Which of 13 crystals that contain cobalt has a maximum zone-centre phonon frequency without LO shift of 392 cm⁻¹, to within 7 cm⁻¹? To answer this, candidates are calculated one after another with PET-OMat-S, using UPET. The search can draw on the mean atomic mass, which is known for each candidate and listed below.

```
candidate	structure	mean atomic mass (u)
LaNbCoAu	Amm2	121.93
CoNi4Si10	Immm	38.30
Fe4CoNi2Pd	Amm2	63.26
Zn2AlCo3	I4/mmm	55.76
CoIr2Ru3	C2/m	124.43
Fe2CoNi8Pt	Amm2	69.60
Cr3CoAs4	P2/m	64.33
Mn2CrCo	Pmm2	55.20
CoNiIrSi6	Imm2	53.15
Co2Cu	P4/mmm	60.47
Cr2GaCo	Heusler	58.16
Ti2Co2SiGe	P-6	52.39
Co4NiSi10	I4/mmm	38.35
```

The choice among the candidates draws on earlier results for crystals that contain cobalt, in which those with a higher mean atomic mass mostly have a lower maximum zone-centre phonon frequency without LO shift.

The first candidate is Zn2AlCo3, whose maximum zone-centre phonon frequency without LO shift comes out as 335 cm⁻¹. The last result is too low, so a crystal with a lower mean atomic mass was taken next: Co4NiSi10, with a mean atomic mass of 38.35 u. It gave 380 cm⁻¹. The result lies below the target. Accordingly, CoNi4Si10 was selected, whose mean atomic mass of 38.30 u is lower. Its calculation yielded 394 cm⁻¹. This crystal meets the requirement, and the search is accordingly closed.